Which shear strain between [110] and [001] gives Pb2TeS (P4/mmm) a minimum direct gap of 0.499 eV, within 0.005 eV? We address this with HSE06 calculations in VASP 6.6.1. The geometries come from an earlier relaxation with PBE. Calculations are available only at 0, +1.8, +3.6 and +5.4 %.

Our first run uses +1.8 % and returns 0.589 eV. The result lies above the target. A second run at +5.4 % is needed to find the direction. It yields 0.499 eV. This agrees with the target within the tolerance, and the search ends.